## Finding the strain along [110] under uniaxial stress that gives Ti3AlN (Pm-3m) the wanted transverse strain

This entry tracks the search for the strain along [110] under uniaxial stress that brings the transverse strain of Ti3AlN (Pm-3m) to −0.55 %, within 0.10 %, using PBE calculations in VASP. Runs exist for -3, -1.5, +1.5 and +3 % and for no other settings.

Starting at −3 %, we get 1.13 %. So far the result is too high. We know that a crystal that is stretched in one direction usually shrinks across it, so the search moves to −1.5 %. That run gives 0.59 %. From the last two runs, a linear estimate gives roughly +1.7 %. The next run is at +1.5 %, the nearest available, and gives −0.60 %. This lands within the tolerance around the target of −0.55 %, so no further runs are needed.

All runs mentioned so far are collected below, in the order they were carried out.

| strain (%) | transverse strain (%) |
|---|---|
| −3 | 1.13 |
| −1.5 | 0.59 |
| 1.5 | −0.60 |